## Finding the biaxial strain in the (001) plane that gives Ti2Al12WMo (I4/mmm) the wanted density

The question for Ti2Al12WMo (I4/mmm) is at which biaxial strain in the (001) plane its density reaches 4.72 g/cm³, within 0.01 g/cm³. I am answering it with CHGNet 0.3.0 calculations in the chgnet package. I can only run calculations at the following settings: -3, -2, -1 and 0 %.

At 0 % I get 4.66 g/cm³. The value so far was too low. Since stretching a crystal usually lowers its density, I moved to -2 %, on the side this points to, and obtained 4.72 g/cm³. With that, the target of 4.72 g/cm³ is met within the tolerance, after two runs in total.